Which of 17 crystals that contain sulfur has a minimum direct gap of 1.18 eV, within 0.08 eV? The minimum direct gap is calculated for one candidate at a time, with TPSS in VASP. The crystal structures had been relaxed with PBE before these calculations. Known values of the mean atomic mass for the candidates are given in the following table.

| candidate | structure | mean atomic mass (u) |
|---|---|---|
| ZrHf2TiS8 | C222 | 62.71 |
| Pb2TeS | P4/mmm | 143.51 |
| Mg5TeSe3S | Imm2 | 51.81 |
| ZnS | zinc blende | 48.72 |
| NaBiSeS | I4_1md | 85.75 |
| BaTiS3 | Amm2 | 56.28 |
| Cd2SeS | P-4m2 | 83.96 |
| MgZnSeS | Pmm2 | 50.18 |
| Zn5BeTeS5 | P3m1 | 51.98 |
| CdS | P6_3mc | 72.23 |
| ScTaPb2S6 | C2/m | 83.27 |
| SnPb2S3 | P2_1/m | 104.88 |
| LiTaS2 | P6_3/mmc | 63.00 |
| HfTiS4 | Pc | 59.10 |
| ZnS | wurtzite | 48.72 |
| ZnS | R3m | 48.72 |
| SnS2 | Fd-3m | 60.94 |

In the earlier results for crystals that contain sulfur, the minimum direct gap was mostly smaller for crystals whose mean atomic mass is higher. This trend guided the order in which candidates were examined.

For the first candidate, BaTiS3, a value of 0.89 eV is found. The last value lies below the target. Moving to a lower mean atomic mass, ZnS (zinc blende) (48.72 u) is calculated, and 2.21 eV is obtained. A straight line through the last two results puts the target at a mean atomic mass of about 54.62 u. Of the remaining candidates, Zn5BeTeS5 comes closest with 51.98 u, and it gives 1.22 eV. The target of 1.18 eV is matched within the tolerance by this crystal, and the search was closed after three runs.